# Selection of a crystal with a target density from crystals that contain antimony

The question addressed here is which of 10 crystals that contain antimony has a density of 7.2 g/cm³, within 0.2 g/cm³. The density is calculated with SevenNet-0 in SevenNet, one candidate at a time.

The known mean atomic masses of the candidates are listed in the table below.

| candidate | mean atomic mass (u) |
|---|---|
| Sr5Sb3O12 (P-1) | 50 |
| Mg4AlSb (R-3m) | 41 |
| CoCuSbP (P3m1) | 69 |
| SnSb (P6/mmm) | 120 |
| GaInSbAs (Pmn2_1) | 95 |
| AlSbO4 (P3_121) | 35 |
| Sb2O3 (P-3m1) | 58 |
| Mg2Sb (antifluorite) | 57 |
| Mn2BiSb (P-6m2) | 110 |
| AlB2SbP2 (P3m1) | 39 |

Earlier results for crystals that contain antimony show that those with a higher mean atomic mass mostly have a higher density. This guides the choice of candidates.

1. Starting with Mn2BiSb, the calculation gives a density of 8.4 g/cm³.
2. With the value too high, CoCuSbP is chosen next for its lower mean atomic mass of 69 u. Its result is 7.3 g/cm³.

This crystal is therefore the one sought, and the search ends.